For BaZrO3 (cubic perovskite), the mean nearest-neighbour distance depends on the shear strain between [110] and [001]. The search seeks a mean nearest-neighbour distance of 2.2675 Å, within 0.0006 Å. The calculations use LAMMPS with rigid-ion Morse. Calculations are available only at 0, +1.5, +3 and +4.5 %.

The first run, at 0 %, gives 2.2719 Å. A result that is too high at an extreme setting leaves settings on one side only. The search therefore continued with +3 %. This run gave 2.2658 Å. A linear estimate from the last two runs puts the target near +2.2 %. The closest setting is +1.5 %, which gives 2.2688 Å. Neither +1.5 % nor +3 % gives a result within the tolerance, although the target of 2.2675 Å lies between them. They are neighbouring settings. The closer value, 2.2688 Å, belongs to +1.5 %. A straight line between the two results reaches the target at about +2.2 %.